The aim is to find which of 10 crystals with the bcc structure has an elastic constant C44 of 7.7 GPa, within 1.0 GPa. The elastic constant C44 is calculated for one candidate at a time with SevenNet-0 in SevenNet 0.13.0. The candidates and their volumes per atom, taken from earlier calculations, are as follows.

```
candidate  volume per atom (Å³)
K                        75.749
Bi                       31.791
Na                       37.171
Mg                       22.792
Ag                       18.103
Ca                       41.558
Mn                       11.027
Ba                       59.522
Li                       20.144
W                        16.232
```

The choice was guided by a trend found in earlier results for crystals with the bcc structure: where the volume per atom is larger, the elastic constant C44 is mostly lower. For the first candidate, Ag, the elastic constant C44 comes out as 36.1 GPa. Since the result is too high, Ca is chosen next for its larger volume per atom of 41.558 Å³. Its calculated value is 11.9 GPa. The result lies above the target, so Ba, whose volume per atom is larger at 59.522 Å³, is calculated next. It yields 16.2 GPa. The calculation for Ba moved the result away from the target, in contradiction to the rule of thumb. The volume per atom alone does not decide the outcome, and further candidates are calculated. Since the result is too high, K is chosen next for its larger volume per atom of 75.749 Å³. Its calculated value is 7.6 GPa. As the result lies within the tolerance, the search ended with this crystal.